Which strain along [100] under uniaxial stress brings the minimum direct gap of Sc5In2N7 (Immm) to a set value?

We look for the strain along [100] under uniaxial stress that brings the minimum direct gap of Sc5In2N7 (Immm) to 0.674 eV, with a tolerance of 0.008 eV. Each run uses PBEsol in VASP. For this task, you pick your runs from -2.4, -1.6, -0.8 and 0 % and from nothing else.

The search begins at 0 %, which gives 0.847 eV.

The first value is too high, and the setting behind it already lies at the edge of the range. The remaining candidates all lie on one side, and -1.6 % comes next. It yields 0.739 eV.

From a linear estimate, the target lies at about -2.56 %. You run the nearest setting, -2.4 %, which gives 0.678 eV.

The value is within the tolerance, and the search ends after three runs.